Tuning the minimum direct gap of Ge2SnPbSe4 (Pm) through the biaxial strain in the (001) plane

The aim of this part of the work was to locate the biaxial strain in the (001) plane for which the minimum direct gap of Ge2SnPbSe4 (Pm) equals 0.674 eV within a tolerance of 0.009 eV. The calculations were carried out with LDA in the unnamed plane-wave code. Prior to these calculations, the crystal structures were relaxed with rVV10. Since runs are possible only at 0, +0.75, +1.5 and +2.25 %, the answer is restricted to these values.

Starting at 0 %, we obtain 0.615 eV.

With the first run at the edge of the range giving too low a value, the search could continue in one direction only, and the run at +1.5 % then gave 0.656 eV.

The straight line defined by the last two results crosses the target at approximately +2.16 %, so the next run was made at +2.25 %, the nearest available setting. It yields 0.702 eV.

No available setting reached the target of 0.674 eV within the tolerance. Although it lies between the results for the adjacent settings +1.5 % and +2.25 %, both miss it, with +1.5 % coming closest at 0.656 eV. A straight line between the two results would reach the target at about +1.79 %.